# Which thickness of a hydrogen-capped film with (110) faces gives Ge (diamond) the band gap we want

This search looks for the thickness of a hydrogen-capped film with (110) faces that gives Ge (diamond) a band gap of 1.26 eV, within 0.06 eV. All runs use AM05 in SIESTA. The structures used here come from an earlier relaxation with PBE. The available settings are 4.1, 6.1, 8.1 and 10.2 Å, and no others can be run.

Starting at 4.1 Å, we get 1.88 eV.
With the first run at one end of the range and its value too high, the remaining choices all lie on one side. Running 8.1 Å gives 0.97 eV.
We now know the target is somewhere between 4.1 Å and 8.1 Å. A run at 6.1 Å gives 1.23 eV.
This is close enough to the target of 1.26 eV, which ends the search after three runs.